The task is to find a crystal with a formation energy of −0.9799 eV/atom among 10 crystals that contain zinc. A result within 0.0500 eV/atom counts. We run PBE in GPAW 26.7.0, one candidate at a time. Below is the known mean atomic mass of each candidate.

```
candidate   structure  mean atomic mass (u)
Mg3ZnO4          C2/m                  25.3
Zn5Te2SeS2     C222_1                  72.5
BaCaMg2Zn2       Amm2                  59.5
Mg2Zn4SeS5       P3m1                  45.8
CaZn5           F-43m                  61.2
MnZnTe2          P312                  93.9
ZnCuO2         Pmc2_1                  40.2
ZnPb2          I4/mcm                 159.9
Zn4Te3Se         P3m1                  90.4
ZnSn2PbO6          Cm                  60.6
```

We can use a trend seen in crystals that contain zinc. Those with a higher mean atomic mass mostly have a higher formation energy.

First up: BaCaMg2Zn2. We get a formation energy of −0.1245 eV/atom.

Too high, so the next pick has a lower mean atomic mass. That is Mg3ZnO4, at 25.3 u, and it comes out at −2.3369 eV/atom.

Draw a straight line through the last two results. It puts the target at a mean atomic mass of about 46.3 u. Of the candidates left, Mg2Zn4SeS5 comes nearest, at 45.8 u. It gives −0.9736 eV/atom.

We have found the crystal we were looking for. The search is over.